# A target elastic constant C12 among crystals that contain zinc

The aim is to find, among 11 crystals that contain zinc, one with an elastic constant C12 of 85.85 GPa, to within 2.00 GPa. The elastic constant C12 is calculated with Stillinger-Weber in LAMMPS, one candidate at a time.

For each candidate, the mean nearest-neighbour distance from earlier calculations is as follows.

| candidate | structure | mean nearest-neighbour distance (Å) |
|---|---|---|
| ZnHg7Te5Se3 | R3m | 2.683 |
| Zn3Cd2HgSe6 | P3m1 | 2.507 |
| Zn5SeS4 | R3m | 2.352 |
| Zn5Hg3S8 | P3m1 | 2.371 |
| Zn5Te2S3 | R3m | 2.425 |
| ZnCd2Se2S | I-4m2 | 2.504 |
| Zn6CdHgS8 | P3m1 | 2.362 |
| Zn4CdTe2S3 | R3m | 2.428 |
| Zn5HgSe2S4 | P3m1 | 2.378 |
| Zn6TeSeS4 | P3m1 | 2.387 |
| Zn4TeSe3 | P-43m | 2.494 |

Among crystals that contain zinc, a larger mean nearest-neighbour distance has mostly gone with a lower elastic constant C12 in earlier results. The choice follows this.

1. The first candidate is Zn4CdTe2S3, with an elastic constant C12 of 76.80 GPa.
2. Below target. Next is Zn6TeSeS4, whose mean nearest-neighbour distance is smaller, at 2.387 Å. It returns 84.81 GPa.

The result is close enough to the target, and the search among crystals stops here.